To see where the mean nearest-neighbour distance of PtSnS4 (P3m1) comes to 2.487 Å within 0.001 Å, I varied the biaxial strain in the (0001) plane and calculated each case with rev-vdW-DF2 in CP2K 2026.2. The settings available to me are -3, -2, -1 and 0 %, and nothing in between.

Starting at 0 %, I got a value of 2.514 Å. The value so far was too high. Since stretching a crystal usually moves its atoms apart, I knew which side to go to, and the next run at -1 % gave 2.504 Å.

A straight line through the last two runs reaches the target at about -2.7 %. The nearest setting I could use was -3 %, and it gave 2.486 Å. This meets the target of 2.487 Å within the tolerance, and I ended the search after three runs.